Locating, among films with (001) faces, a crystal of given ionisation energy

Which of 13 films with (001) faces reaches an ionisation energy of 6.778 eV, within 0.100 eV? To answer this, I computed the ionisation energy of one candidate at a time with PBE in Quantum ESPRESSO.

Table 1 lists the band gap of each candidate, taken from earlier calculations.

```
candidate	crystal structure	film	band gap (eV)
Li2CO3(001)	C2/c	5.8 Å	4.936
OsS2(001)	Pa-3	5.7 Å	0.516
Ba2TiO4(001)	I4/mmm	20.2 Å	1.830
Ti3Se2O4(001)	–	7 Å, Se at the surface	0.647
Ba2HfO4(001)	I4/mmm	13.5 Å	2.662
ScN(001)	rock salt	6.8 Å	0.192
ScNbO4(001)	I4_1/a	8.0 Å	3.324
ScAlO3(001)	Pnma	7.5 Å	3.634
CsClO4(001)	F-43m	12.1 Å	5.271
HfO2(001)	P2_1/c	7.9 Å	4.398
SrZrO3(001)	Pnma	8.7 Å	3.538
PbF2(001)	Pnma	15.7 Å	4.359
CaSnO3(001)	Pnma	11.2 Å	1.429
```

The choice of candidates was guided by earlier results for films with (001) faces, in which a larger band gap was mostly accompanied by a higher ionisation energy. I began with ScN(001) and found an ionisation energy of 3.506 eV. The value falls short of the target. I therefore chose a candidate with a larger band gap, namely HfO2(001) (4.398 eV), and obtained 7.168 eV. Drawing a straight line through the two most recent points, I expect the target at a band gap of roughly 3.950 eV. I therefore calculated ScAlO3(001), whose band gap of 3.634 eV is the closest left, and obtained 6.467 eV. A straight line through the last two results puts the target at a band gap of about 3.973 eV. Of the remaining candidates, PbF2(001) comes closest, at 4.359 eV, and it gave 6.476 eV. The search did not yield a crystal with the target value of 6.778 eV. From the trend in my results and the rule I followed, the band gap of such a crystal should lie between 4.359 eV and 4.398 eV, but no candidate that I have not yet computed falls there. The closest was PbF2(001), with 6.476 eV.